For 14 crystals that contain aluminium, the Debye temperature is calculated successively with SG4 in VASP until one is found with a value of 238.4 K, within 20.0 K.

The candidates and their known values of the mean atomic mass are presented in the following table.

```
candidate            mean atomic mass (u)
Al4GaAs3N2 (I-4m2)                     43
AlCuTe2 (Pmn2_1)                       86
Mg2Al3GaO8 (R-3m)                      23
Mg2AlGa3O8 (R-3m)                      29
Al2CoRu (P4/mmm)                       53
Sc2AlGa (P4/mmm)                       47
MgAl2O4 (spinel)                       20
AlAgTe2 (P-4m2)                        98
AlTlAsP (R3m)                          84
MgAlGaO4 (Imma)                        26
AlIn3O4 (Amm2)                         54
Al4GaSb2As3 (I-4m2)                    65
Al4GaAs3P2 (I-4m2)                     46
Al2RhRu (P4/mmm)                       64
```

In crystals that contain aluminium, a higher mean atomic mass has usually been associated with a lower Debye temperature. This observation, limited to crystals that contain aluminium, guides the order in which candidates are examined. The search begins with Al2RhRu, for which the calculation gives 543.7 K. This result is too high, so a crystal with a higher mean atomic mass is taken next: AlAgTe2, whose mean atomic mass is 98 u. It gives 180.8 K. Joining the last two results by a straight line indicates a mean atomic mass of roughly 93 u for the target. The nearest remaining candidate is AlCuTe2 (86 u), which gives 226.7 K. This crystal thus satisfies the condition of the search, which ends here.